Calculations with the unnamed code at the PBEsol level are applied to 8 crystals of space group P6_3mc that contain nitrogen, one at a time, to find a crystal whose elastic constant C12 is 210.4 GPa within 4.0 GPa.

Previous calculations have established the mean nearest-neighbour distance for each candidate, and the table that follows gathers these results.

```
candidate	mean nearest-neighbour distance (Å)
Ga2InN3	1.97
MoN	2.13
H4NF	1.15
AlGa2N3	1.92
Y2AlN3	2.06
AlIn2N3	2.02
AlGaInN3	1.94
CuSeCN	1.51
```

Earlier results for crystals of space group P6_3mc that contain nitrogen point to a common trend: where the mean nearest-neighbour distance is larger, the elastic constant C12 is mostly higher as well. This relation guided the choice of candidates.

AlGaInN3 is taken as the first candidate and yields 112.8 GPa.

The value lies below the target, which points to a candidate whose mean nearest-neighbour distance is larger. For MoN, with 2.13 Å, the result is 209.2 GPa.

This value matches the target of 210.4 GPa within the tolerance, so this crystal is the one sought.